To find the thickness of a film with (111) faces at which TiH2 (fluorite) has a density of states near the Fermi level of 0.76 states/eV per atom (within 0.01 states/eV per atom), I ran a series of PBE calculations with GPAW 26.7.0. The choice is restricted to 7.7, 12.8, 17.9 and 23 Å, since those are the only settings at which runs can be made.

The first run, at 12.8 Å, gives 0.71 states/eV per atom. This falls short of the target, but one point alone does not tell the direction, so the next run is at 7.7 Å. It gives 0.76 states/eV per atom. That meets the target within the tolerance, so we can stop here.